Screening crystals that contain rubidium by electronic permittivity

Task: among 15 crystals that contain rubidium, find one with an electronic permittivity of 2.79 to within 0.10. Candidates are calculated one after another with PBEsol in VASP 6.6.1. Below is the minimum direct gap per candidate, as found in earlier calculations.

\begin{tabular}{lrr}
\hline
candidate & structure & minimum direct gap (eV) \\
\hline
Rb2SiF6 & Fm-3m & 7.274 \\
Rb2PtCl6 & Fm-3m & 1.797 \\
Rb2PdBr4 & P4/mmm & 1.307 \\
RbLiTa2O6 & P4/mmm & 2.145 \\
Rb2KTaO8 & I-42m & 3.327 \\
Rb4SnS4 & P-43m & 2.038 \\
Cs3RbCl4 & Im-3m & 4.957 \\
Rb2NiF6 & Fm-3m & 1.724 \\
RbHf2InO6 & P4/mmm & 1.611 \\
RbBr & P6\_3/mmc & 4.112 \\
RbKAl2F8 & Cmmm & 7.133 \\
RbAuBr4 & P2\_1/c & 1.537 \\
Rb2S & P6\_3/mmc & 2.043 \\
RbBe2BO3F2 & R32 & 6.083 \\
RbCdBr3 & P6\_3mc & 2.684 \\
\hline
\end{tabular}

In earlier results for crystals that contain rubidium, those with a larger minimum direct gap mostly showed a lower electronic permittivity. So we lean on the minimum direct gap when choosing.

The first run is RbKAl2F8, giving 2.06.

Too low, so we chose RbBe2BO3F2, with a smaller minimum direct gap of 6.083 eV. It gives 2.25.

From a straight line through the last two results, we'd want a minimum direct gap near 3.099 eV. Rb2KTaO8 comes nearest (3.327 eV) and gives 2.77.

This is the crystal we were looking for, found after three runs.